On the biaxial strain in the (001) plane required for a prescribed volume per atom of TiGe2O6 (C2)

At which biaxial strain in the (001) plane does the volume per atom of TiGe2O6 (C2) come to 14.984 Å³, within 0.030 Å³? This is determined from WC calculations carried out in SIESTA. Runs can be performed at 0, +0.75, +1.5 and +2.25 % and at no other settings.

Starting at +1.5 %, the calculation returns 14.812 Å³.

The current value is too low. It is known that stretching a crystal usually gives it more volume. The search therefore moves to +2.25 %, which yields 14.982 Å³.

This value meets the target of 14.984 Å³ within the tolerance, and no further run is needed.